For SnTe (rock salt), the question is which uniaxial strain along z brings the pressure to 1.3 GPa, within 0.1 GPa. This is answered by calculations with r2SCAN in the unnamed code. Runs are limited to -3, -2.5, -2, -1.5, -1 and −0.5 %, and no intermediate settings are available.

The initial calculation at −1.5 % yields 0.7 GPa.

So far the value is too low. It is known that stretching a crystal lowers the pressure in it. The search therefore moves to −3 %, which gives 1.6 GPa.

From the last two runs, a linear estimate puts the target at roughly −2.50 %. The run at −2.5 %, the nearest available setting, gives 1.3 GPa.

This lies within the tolerance, and the search is complete after three runs in total.